We want the biaxial strain in the (001) plane at which the mean nearest-neighbour distance of BaSrNb2O6 (Fm-3m) reaches 2.1952 Å, within 0.0020 Å. PBE calculations in VASP answer this. The runs exist for -2.25, -1.5, -0.75 and 0 %, and for no other settings.

Run one uses -0.75 % and yields 2.2059 Å. Here stretching a crystal usually moves its atoms apart. Our result is too high, so -1.5 % is the sensible next step. It yields 2.1942 Å.

This is close enough. We end the search here. The runs bracket the target. Interpolation places exactly 2.1952 Å near -1.436 %.